The volume per atom of Cu4Ag (C2/m) depends on the biaxial strain in the (100) plane. Target: 12.374 Å³, tolerance 0.010 Å³. Each run is a PBEsol calculation in VASP. The calculations cover -1, 0, +1 and +2 %. No other settings are available.

At 0 %, the first calculation gives 12.480 Å³.

Current result: too high. From physics, stretching a crystal usually gives it more volume. So the search moves to −1 %. Result: 12.375 Å³.

The target was 12.374 Å³. This result is within the tolerance, so the search stops.